Finding the biaxial strain in the (0001) plane that gives WMo3Se3S5 (P3m1) a chosen minimum direct gap

For WMo3Se3S5 (P3m1) I look for the biaxial strain in the (0001) plane at which the minimum direct gap comes to 1.57 eV, within 0.02 eV, using PBE+D3(BJ) calculations in GPAW 26.7.0. Runs are possible at -1.6, -0.8, 0, +0.8 and +1.6 %, and at no other settings.

Starting at +1.6 %, I find 1.20 eV. My first run used a setting at one end of the range, and the value came out too low. That leaves settings on one side only, so I try 0 % next, which gives 1.37 eV.

From a straight line through the two latest points I estimate about -1.88 %. So I run at -1.6 %, the nearest setting available, and find 1.57 eV. This is close enough to the target of 1.57 eV, and the search ends after three runs.